The task is to find, among 8 crystals that contain gallium, a crystal whose density is 3.43 g/cm³, with a tolerance of 0.20 g/cm³. Each candidate is calculated in turn using SCAN in GPAW.

The mean atomic mass is already known for every candidate and is listed in the table below.

| candidate | structure | mean atomic mass (u) |
|---|---|---|
| GaAs | wurtzite | 72.3 |
| GaCuS2 | I-42d | 49.3 |
| Al2Ga2AsP3 | Amm2 | 45.2 |
| GaAlN2 | P-4m2 | 31.2 |
| GaAlAs2 | P3m1 | 61.6 |
| GaSb | P4/mmm | 95.7 |
| NbGaPt | half-Heusler | 119.2 |
| GaCo | CsCl type | 64.3 |

Since earlier results for crystals that contain gallium show the density mostly to be higher when the mean atomic mass is higher, the candidates are chosen with this in mind.

We start with GaAlAs2. Its density is 4.48 g/cm³. That is too high, so the next candidate is a crystal with a lower mean atomic mass: GaCuS2, whose mean atomic mass is 49.3 u. It gives 4.39 g/cm³. Since the value exceeds the target, the next candidate should have a lower mean atomic mass. This is Al2Ga2AsP3, at 45.2 u, which yields 3.56 g/cm³. This crystal is therefore the one we were looking for, and no further candidates need checking.